Screening crystals of two elements for a prescribed Young's modulus

We search 14 crystals of two elements for a Young's modulus of 36.2 GPa, allowing a tolerance of 6.0 GPa. Each candidate is treated individually with UPET at the PET-MAD-S 1.6 level. Earlier calculations provide the volume per atom for every candidate, as summarised in the following table.

```
candidate         volume per atom (Å³)
NiSi (P2_13)                     11.17
Si7Ge (P-43m)                    20.46
Li3Pb (Fm-3m)                    18.44
Ge5Pb3 (Cm)                      29.82
SnSb (rock salt)                 28.70
AuPd (P4/mmm)                    16.32
TaW3 (Fm-3m)                     16.37
InCu7 (Fm-3m)                    12.69
YCd (CsCl type)                  26.11
InSe (rock salt)                 25.23
WSe3 (P4/nmm)                    32.27
Al7Ir (Cmmm)                     14.86
MgO (P6_3/mmc)                   11.00
YCu (CsCl type)                  20.78
```

As earlier results for crystals of two elements show, candidates whose volume per atom is larger usually have a Young's modulus that is lower. The search is steered by this trend.

1. The first candidate is TaW3, with a calculated Young's modulus of 275.9 GPa.
2. The value lies above the target. The next candidate, WSe3, has a larger volume per atom of 32.27 Å³ and gives 36.3 GPa.

Accordingly, this is the crystal in question, and the search ends here.